**Search for the biaxial strain in the (11-20) plane that sets the minimum direct gap of Ga5InN6 (R3)**

This section searches for the biaxial strain in the (11-20) plane that gives Ga5InN6 (R3) a minimum direct gap of 1.037 eV, with a tolerance of 0.010 eV. All runs use PBE+D3(BJ), as implemented in GPAW 26.7.0. The crystal structures were relaxed beforehand with PBE. The available settings are limited to -0.8, 0, +0.8 and +1.6 %.

We start at 0 %, which gives 1.283 eV. The result is too high. With only one point the direction is unknown, so the next run is at −0.8 %, giving 1.327 eV. The last step went in the wrong direction, so the next run is at +0.8 %, on the other side. It gives 1.163 eV. The last two runs, joined by a straight line, point to about +2.03 %. At +1.6 %, the nearest available setting, the result is 1.044 eV. The result lies within the tolerance, so the search stops here.